## Finding the pressure that gives In3Ni2 (P-3m1) a chosen mean nearest-neighbour distance

The question is which pressure brings the mean nearest-neighbour distance of In3Ni2 (P-3m1) to 2.62 Å, within 0.01 Å. Calculations with PBEsol in VASP 6.6.1 answer it. Runs are possible only at 0, 4, 8 and 16 GPa.

The search starts at 4 GPa. The result is 2.59 Å.

So far the result is too low. Since pressure usually brings the atoms closer together, the next setting is 0 GPa. It gave 2.62 Å.

This meets the target of 2.62 Å within the tolerance. The search stops after two runs.